For SiC (P6_3mc), we search for the biaxial strain in the (11-20) plane that gives an isotopically pure lattice thermal conductivity at 300 K of 286.17 W/(m K) within 6.00 W/(m K). The runs use PBEsol in VASP 6.6.1. Calculations are available only at 0, +0.8, +1.6 and +2.4 %.

We start at 0 %. This gives 409.69 W/(m K). The search began at an end of the available settings. That result exceeds the target. The next candidate is +1.6 %, on the only side left. It yields 330.58 W/(m K). The last two runs suggest, by a straight line, about +2.50 %. The closest setting we can use is +2.4 %. It yields 289.71 W/(m K). This value is close enough to 286.17 W/(m K). The search is complete after three runs.